Candidates from crystals of space group R3 with a prescribed band gap

The aim of this search is to identify, among 14 crystals of space group R3, one whose band gap equals 4.8 eV to within 0.2 eV. Each candidate was calculated individually with VASP 6.6.1 at the r2SCAN0 level. The atomic positions and cell parameters used were those obtained from a previous PBEsol relaxation.

For all candidates, the mean atomic mass is available beforehand, as listed below.

```
candidate,mean atomic mass (u)
LiTa2AuO6,66.2
LaAlFe2O6,37.4
Cd2GeSnO6,51.2
AlGaIn2O6,42.2
ScAlIn2O6,39.8
LaSc2AlO6,35.2
Sc2AlGaSe6,66.0
ZnGeSn2O6,47.1
MgCdGe2O6,37.8
ScGa2InO6,39.5
TiZn2SnO6,39.3
ScAl3O6,22.2
ScAl2InO6,31.0
GaIn3O6,51.0
```

Earlier results for crystals of space group R3 show that those with a higher mean atomic mass mostly have a smaller band gap, and this trend was used to guide the choice of candidates.

Starting with TiZn2SnO6, the calculated band gap is 5.5 eV.

Since the result is too high, a candidate with a higher mean atomic mass was selected, namely AlGaIn2O6 (42.2 u), which gives 5.0 eV.

The search thus ends with this crystal, whose value agrees with the target of 4.8 eV within the tolerance.